At which strain along [0001] under uniaxial stress does the volume per atom of Cd2SeS (P3m1) come to 26.74 Å³, within 0.01 Å³? We find out with PBE+D3(BJ) in GPAW 26.7.0. Our data set gives results at 0, +1, +2 and +3 % only.

We begin with 0 %. This gives 26.66 Å³.

Physics points the way here: stretching a crystal usually gives it more volume. With the value too low, we pick +2 %. The result is 26.84 Å³.

We draw a straight line through the last two results. It hits the target near +0.9 %. We run at +1 %, the closest setting, and get 26.75 Å³.

This meets the target of 26.74 Å³. The search ends.